The aim here is to find the pressure at which the mean nearest-neighbour distance of Al4CuPt (P4/mmm) reaches 2.5460 Å, to within 0.0020 Å. This was done with calculations using PBE in CP2K 2026.2. In practice, runs were possible at the following settings and no others: 0, 2, 4 and 6 GPa.

A first run was made at 6 GPa, and the result is 2.4996 Å. It is known that pressure usually brings the atoms closer together. As the result up to this point was too low, this pointed towards 2 GPa, which gave 2.5298 Å. A straight line through the last two runs reaches the target at about −0.1 GPa. The nearest available setting is 0 GPa, which gives 2.5470 Å. As this falls within the tolerance, no further runs were needed.